It was to be found at which share of Te replaced by S the mean nearest-neighbour distance of ZnTe (zinc blende) comes to 2.6239 Å, within 0.0200 Å. For this, calculations were run with PET-MAD-S 1.6+D3(BJ) in UPET 0.3.1. Runs can only be carried out at the following settings: 0, 25, 50, 75 and 100 %.

First, a run at 75 % was made, giving 2.3813 Å. Too low a value was obtained, and one run does not show which way to go. A second run at 50 % gave 2.4309 Å.

Going further in the same direction, a run at 0 % was made, giving 2.6291 Å. This lies within the tolerance, and the search was stopped after three runs.

All runs described above are listed below in the order in which they were made.

```
share replaced (%),mean nearest-neighbour distance (Å)
75,2.3813
50,2.4309
0,2.6291
```